Finding the strain along [11-20] under uniaxial stress that gives Sb2Te3 (R-3m) a target density

At what strain along [11-20] under uniaxial stress does the density of Sb2Te3 (R-3m) come to 6.58 g/cm³, within 0.01 g/cm³? To find out, we ran PBE+D3(BJ) calculations in VASP 6.6.1 at several settings. The calculations can only be carried out at 0, +1.5, +3 and +4.5 %, so the answer has to come from among these settings.

The first run, at +4.5 %, gives 6.52 g/cm³. Our current value is too low. Physics points the way here: stretching a crystal usually lowers its density. Following that, we moved to +3 % and obtained 6.55 g/cm³. Fitting a straight line through the two most recent results gives about +1.5 %, and the nearest setting, +1.5 %, yields 6.58 g/cm³. This lies within the tolerance of the target, so the search ends here, after three runs.